Which strain along [001] under uniaxial stress puts the volume per atom of V7Ru (I4/mmm) at 12.87 Å³, allowing 0.01 Å³ either way? Runs with r2SCAN+rVV10 in the unnamed code provide the answer. The calculations could be run only at -4.5, -3, -1.5 and 0 %.

The search begins at -1.5 %, which gives 12.99 Å³. So far the value is too high. Physics tells us that stretching a crystal usually gives it more volume. That points the search toward -4.5 %. The run there gives 12.87 Å³. It lies within the tolerance of the target. No further run is needed.